# Identifying a crystal with a specified work function among films with (010) faces

Among 12 films with (010) faces, a crystal is sought whose work function lies within 0.090 eV of 4.268 eV. The work function is obtained candidate by candidate from revPBE calculations in SIESTA. For each candidate, the mean nearest-neighbour distance has been determined in earlier calculations. These values are as follows.

```json
[
  {"candidate": "Ti3Sn3Se2O10(010)", "crystal structure": "–", "film": "10 Å, Se at the surface", "mean nearest-neighbour distance (Å)": 2.0723},
  {"candidate": "NbWMo(010)", "crystal structure": "–", "film": "9 Å, Mo at the surface", "mean nearest-neighbour distance (Å)": 2.7379},
  {"candidate": "Nb2CoW2Mo(010)", "crystal structure": "–", "film": "9 Å, Co at the surface", "mean nearest-neighbour distance (Å)": 2.6675},
  {"candidate": "TaNb2W2Mo(010)", "crystal structure": "–", "film": "9 Å, Ta at the surface", "mean nearest-neighbour distance (Å)": 2.7413},
  {"candidate": "TiVSi4(010)", "crystal structure": "Amm2", "film": "5.2 Å", "mean nearest-neighbour distance (Å)": 2.4936},
  {"candidate": "Y2AlSi2Sn(010)", "crystal structure": "C2/m", "film": "8.3 Å", "mean nearest-neighbour distance (Å)": 2.7584},
  {"candidate": "TcO2(010)", "crystal structure": "P2_1/c", "film": "7.1 Å", "mean nearest-neighbour distance (Å)": 1.9370},
  {"candidate": "TiMo(010)", "crystal structure": "Cmmm", "film": "13.9 Å", "mean nearest-neighbour distance (Å)": 2.7003},
  {"candidate": "Ti3Sn3S2O10(010)", "crystal structure": "–", "film": "10 Å, S at the surface", "mean nearest-neighbour distance (Å)": 2.0556},
  {"candidate": "Cu2AgSn(010)", "crystal structure": "P2_1/m", "film": "4.5 Å", "mean nearest-neighbour distance (Å)": 2.7135},
  {"candidate": "TiSi(010)", "crystal structure": "Cmmm", "film": "10.3 Å", "mean nearest-neighbour distance (Å)": 2.6485},
  {"candidate": "Nb2W2MoSi(010)", "crystal structure": "–", "film": "9 Å, Si at the surface", "mean nearest-neighbour distance (Å)": 2.6962}
]
```

Earlier results for films with (010) faces show that those with a larger mean nearest-neighbour distance mostly have a smaller work function, and this guides the choice of candidates. The search started from TcO2(010), for which the calculated work function is 5.517 eV. The result lies above the target. Accordingly, TiVSi4(010) was selected, whose mean nearest-neighbour distance of 2.4936 Å is larger. Its calculation yielded 4.202 eV. This crystal is therefore the one sought, and the search is concluded after two runs.